## Which biaxial strain in the (100) plane gives MgZn3O4 (Cm) the wanted mean nearest-neighbour distance

This search sought the biaxial strain in the (100) plane giving MgZn3O4 (Cm) a mean nearest-neighbour distance of 1.9658 Å, within 0.0020 Å. All runs used PBEsol with VASP. Runs were possible only at -2.4, -1.2, 0, +1.2 and +2.4 %.

A first calculation at 0 % returned 1.9692 Å. It is known that stretching a crystal usually moves its atoms apart. Because the current value was too high, -1.2 % was chosen next. It gave 1.9610 Å. The search ended without a match. Neighbouring settings -1.2 % and 0 % bracketed 1.9658 Å, yet both missed the tolerance. 0 % came nearest with 1.9692 Å, and a straight line between the two results crossed the target near -0.5 %.